### Which of the crystals that contain aluminium has the wanted minimum direct gap

The question was which of 15 crystals that contain aluminium reaches a minimum direct gap of 1.2 eV within 0.1 eV, and we answered it by calculating one candidate at a time with PBE in VASP 6.6.1.

For each candidate the mean nearest-neighbour distance is already known from earlier calculations:

| candidate | mean nearest-neighbour distance (Å) |
|---|---|
| Sc6AlN7 (Immm) | 2.207 |
| Al8In2Sb5P5 (Cm) | 2.489 |
| NbAlPb2O6 (Pmm2) | 2.045 |
| Al5Bi2Sb3 (R3m) | 2.719 |
| Al2BiSb (P-4m2) | 2.728 |
| Al5SbAs3P3 (Cm) | 2.433 |
| YScAl2N4 (R-3m) | 2.172 |
| La2AlGaO6 (R-3) | 2.035 |
| YAl3N4 (Cmmm) | 2.093 |
| LuSc2AlN4 (I-4m2) | 2.184 |
| AlGa4As5 (R3m) | 2.487 |
| Al4GaSbAs4 (R3m) | 2.501 |
| Al2InN3 (I4/mmm) | 2.030 |
| YAl2GaN4 (I4/mmm) | 2.043 |
| MgAlGaO4 (Imma) | 1.957 |

The choice is guided by earlier results for crystals that contain aluminium, in which a larger mean nearest-neighbour distance mostly came with a smaller minimum direct gap. The search began with MgAlGaO4, with a result of 3.7 eV. This is too high, so we turned to a crystal with a larger mean nearest-neighbour distance: Al5SbAs3P3, whose mean nearest-neighbour distance is 2.433 Å, gives 1.1 eV. This is within the tolerance, so the crystal sought has been found after two runs.